The task is to find, among 10 films with (111) faces, a crystal with a work function of 4.966 eV, within 0.040 eV. We calculate the work function for one candidate after another, with r2SCAN in VASP 6.6.1.

Before starting, it helps to recall the mean nearest-neighbour distance of the candidates, known from earlier calculations:

| candidate | crystal structure | film | mean nearest-neighbour distance (Å) |
|---|---|---|---|
| ThTl3(111) | Cu3Au type | 5.5 Å | 3.1189 |
| Cd3Ni(111) | Cu3Au type | 7.1 Å | 2.7996 |
| LuGa3(111) | Cu3Au type | 9.6 Å | 2.8692 |
| HgPt3(111) | Cu3Au type | 9.2 Å | 2.7906 |
| Cu3Pt(111) | Cu3Au type | 8.5 Å | 2.5744 |
| Al3Cu(111) | Cu3Au type | 9.0 Å | 2.6706 |
| Al2Cu(111) | antifluorite | 9.9 Å | 2.4548 |
| TiNi3(111) | Cu3Au type | 8.2 Å | 2.4614 |
| Ni(111) | fcc | 10.2 Å | 2.4461 |
| YGa3(111) | Cu3Au type | 12.2 Å | 2.8930 |

The choice is guided by what earlier results show for films with (111) faces. Within this group, a larger mean nearest-neighbour distance mostly comes with a smaller work function. The first candidate is LuGa3(111), and its work function comes out as 4.132 eV. We are below the target, and a crystal with a smaller mean nearest-neighbour distance comes next: TiNi3(111), at 2.4614 Å. Its result is 4.961 eV. Since this falls within the tolerance, this crystal is the answer, found after two runs.